## BN (single layer): the share of N replaced by P required for a given in-plane Young's modulus

Calculations with PET-MAD-S 1.6 in UPET were used to find the share of N replaced by P at which BN (single layer) has an in-plane Young's modulus of 188.9 N/m, within 5.0 N/m. Calculations are restricted to the settings 0, 25, 50, 75 and 100 %, and no others can be run.

A value of 142.4 N/m was obtained from the first run, at 100 %.
Since the first run already used an extreme setting and its value came out too low, the search could only continue in one direction. The next run was made at 75 %, which gave 171.0 N/m.
A straight line through the last two runs reaches the target at about 59 %. The nearest available setting, 50 %, was run next and gave 187.8 N/m.
With this result the target of 188.9 N/m is reached within the tolerance, and the search was ended after three runs.